**Determination of the biaxial strain in the plane normal to [111] at which GaN (zinc blende) attains a specified pressure**

Which biaxial strain in the plane normal to [111] gives GaN (zinc blende) a pressure of -6.84 GPa, to a tolerance of 0.30 GPa? Runs with r2SCAN in the unnamed plane-wave code settle the question. The settings open to calculation are restricted to +0.42, +0.83, +1.25, +2.08 and +2.5 %.

A first run at +0.42 % gives -1.28 GPa. The search has so far produced a value that is too high. Because stretching a crystal lowers the pressure in it, it proceeds to +0.83 %, where the result is -2.48 GPa. The straight line through the two most recent results meets the target at about +2.32 %. The nearest possible setting is +2.5 %, and it gives -6.99 GPa. The result meets the target within the tolerance, and the search stops here, after three runs.